Here the biaxial strain in the (001) plane serves as the setting to be tuned. The goal is a volume per atom of 23.96 Å³ for AlGaAg2Se4 (I-4), within 0.02 Å³, as calculated with PBEsol in VASP. Only the settings -1.6, -0.8, 0, +0.8 and +1.6 % are accessible in the calculations.

Starting at 0 %, the calculation returns 24.18 Å³. It is known that stretching a crystal usually gives it more volume. With the current value too high, this fixes the side on which the next setting lies. The run at −0.8 % gave 24.08 Å³. The last two runs suggest, by a linear estimate, a setting of about −1.76 %. The closest available one is −1.6 %. It gives 23.96 Å³. The target was 23.96 Å³, and this result lies within the tolerance. The search therefore ends.